Among 12 crystals of space group C2, we look for one with a maximum zone-centre phonon frequency without LO shift of 781 cm⁻¹, to within 30 cm⁻¹. Calculations use MACE-MPA-0 in MACE, one candidate per run.

For each candidate, the mean nearest-neighbour distance from earlier calculations is listed here.

| candidate | mean nearest-neighbour distance (Å) |
|---|---|
| La2TaNbO8 | 1.998 |
| GaIn10Sn | 3.268 |
| AlGaCu2Te2Se2 | 2.500 |
| GaInTeSe | 2.709 |
| CdSi2SnO7 | 1.733 |
| K6TaNbS16 | 2.393 |
| Li2TaNbO6 | 2.004 |
| TaNb3P4 | 2.513 |
| CdSi2PbO7 | 1.747 |
| Ta2WSi4Ge2 | 2.579 |
| TiNbSi2Ge2 | 2.616 |
| NaYC2O6 | 1.509 |

For crystals of space group C2, earlier results show that the maximum zone-centre phonon frequency without LO shift is mostly lower where the mean nearest-neighbour distance is larger. We let this guide the search.

The calculation for TaNb3P4, our first candidate, gives a maximum zone-centre phonon frequency without LO shift of 293 cm⁻¹.

Because the result is too low, La2TaNbO8 is calculated next. Its mean nearest-neighbour distance of 1.998 Å is smaller, and it yields 764 cm⁻¹.

The result is close enough to 781 cm⁻¹, so we have found the crystal we were after.